**Finding the share of Se replaced by S that gives CdSe (zinc blende) a target transverse speed of sound**

For CdSe (zinc blende) we ask which share of Se replaced by S gives a transverse speed of sound of 1.68 km/s within 0.01 km/s. The answer comes from a series of PBEsol calculations carried out in GPAW 26.7.0. The available settings are 0, 25, 50, 75 and 100 %, and no others can be used for a run.

We start at 0 % and obtain 1.66 km/s. With the first run at one end of the range giving too low a value, the search can only continue toward the other end. The next step is 25 %, which yields 1.71 km/s. Between 0 % and 25 % there is no further setting to try, and neither of them comes within the tolerance of the target, even though 1.68 km/s lies between their results. The closer one is 0 %, giving 1.66 km/s. Drawing a straight line between the two results, the target is reached at about 10 %.